Which of these 13 crystals of space group Amm2 has an effective electron mass of 0.599 mₑ, within 0.020 mₑ? I calculated the effective electron mass one candidate at a time with r2SCAN+rVV10 in VASP.

Earlier calculations give the minimum direct gap of every candidate, listed below.

```
candidate   minimum direct gap (eV)
SnPbSeS                        1.01
Al2B4As3N3                     1.29
NaLiTa2O6                      3.38
Ge2SeS                         0.97
AlBAsN                         2.65
NaTa2AgO6                      2.68
AlB5P3N3                       0.83
AlB2PN2                        1.17
Al3B5N8                        2.98
KNaTa2O6                       2.84
CsNaTa2O6                      3.13
Al2B4P3N3                      1.55
SnPbTe2                        0.97
```

Earlier results for crystals of space group Amm2 show that those with a larger minimum direct gap mostly have a larger effective electron mass as well. That guides which candidate to try. I started with Al2B4P3N3, which gives an effective electron mass of 0.644 mₑ. Too high. Going to a smaller minimum direct gap, I picked Al2B4As3N3 (1.29 eV), which gives 0.604 mₑ. That matches the target of 0.599 mₑ, and the search is done after two runs.